### A survey of crystals of space group P4mm for a target density of states near the Fermi level

To identify, among 9 crystals of space group P4mm, a crystal with a density of states near the Fermi level of 0.661 states/eV per atom to within 0.010 states/eV per atom, LDA (VWN) calculations in FLEUR MaX-R8.1 are carried out for one candidate after another. The geometries used here are those obtained from an earlier relaxation with r2SCAN.

Each candidate's mean atomic mass is known from the outset and appears in the table that follows.

| candidate | mean atomic mass (u) |
|---|---|
| Al2CuRh | 55.1 |
| TiTaNb2Cu4 | 83.6 |
| TaAlRhRu | 103.0 |
| Al2CuPt | 78.1 |
| NbAlRhRu | 81.0 |
| Al2NiCu | 44.1 |
| NbSnPb2O6 | 72.2 |
| Nb2Cr2CN | 52.6 |
| Al2CuIr | 77.4 |

Earlier results for crystals of space group P4mm show that those with a higher mean atomic mass mostly have a higher density of states near the Fermi level, and this guides the choice of candidate. First in line is TiTaNb2Cu4, with a calculated density of states near the Fermi level of 0.803 states/eV per atom. As the result exceeds the target, the next candidate should have a lower mean atomic mass. NbSnPb2O6, with 72.2 u, yields 0.136 states/eV per atom. On a linear estimate from the last two results, the target corresponds to a mean atomic mass of roughly 81.2 u. The closest remaining candidate is NbAlRhRu, at 81.0 u, which yields 0.658 states/eV per atom. This is the crystal that was looked for, and no further candidates need be examined.